# Finding the pressure that gives NaInCl4 (R-3m) a chosen minimum direct gap

For NaInCl4 (R-3m), what pressure gives a minimum direct gap of 4.012 eV within 0.020 eV? Calculations with HSE06@PBE, done in GPAW, will tell us. Before these calculations, the structures had been relaxed with another method, PBEsol. Keep in mind that the search is limited to the settings 0, 1.5, 3 and 4.5 GPa, because runs can only be carried out at these.

At 0 GPa, the starting point, the calculation yields 3.642 eV. We started at the edge of the range of settings. That result was too low, which left only the settings on one side as candidates. Of these, 1.5 GPa came next, with a result of 3.781 eV. Drawing a straight line through the last two results, we expect the target near 4.0 GPa. We take the closest setting we can, 4.5 GPa, and get 4.008 eV. This result meets the target within the tolerance, so we stopped the search at this point.